The aim was a lattice parameter a of 4.299 Å for TiTaNb2Ru4 (Amm2), within 0.002 Å, by adjusting the pressure. All runs were MACE-MPA-0 calculations in MACE. We can run at 0, 2, 4 and 6 GPa, but not at anything in between or beyond those.

Starting at 0 GPa, I obtained 4.342 Å. So far the value had come out too high. As pressure usually shortens the lattice parameters, the sensible next step was 2 GPa, and that run gave 4.327 Å.

A linear estimate from the last two points puts the target at roughly 5.7 GPa, so the next run was at 6 GPa, the closest available setting, giving 4.298 Å. That falls within the tolerance, so no further runs were needed.

The table below gathers all of those runs, in the order they were made.

| pressure (GPa) | a (Å) |
|---|---|
| 0 | 4.342 |
| 2 | 4.327 |
| 6 | 4.298 |